**Target mean nearest-neighbour distance of HfVSi4 (Amm2) and the corresponding shear strain between [100] and [010]**

This memo sets out a search for the shear strain between [100] and [010] giving HfVSi4 (Amm2) a mean nearest-neighbour distance of 2.507 Å within 0.003 Å, using PBE calculations in GPAW. Only the settings 0, +2.25, +4.5 and +6.75 % are available for calculation.

The first run, at 0 %, gives 2.525 Å. Because the first setting was at the edge of the range and its value was too high, the remaining settings all lie in one direction. +4.5 % follows and returns 2.488 Å. The last two runs, joined by a straight line, point to about +2.2 %. The run at +2.25 %, the nearest available, gives 2.507 Å. That lies within tolerance, and no further runs are needed.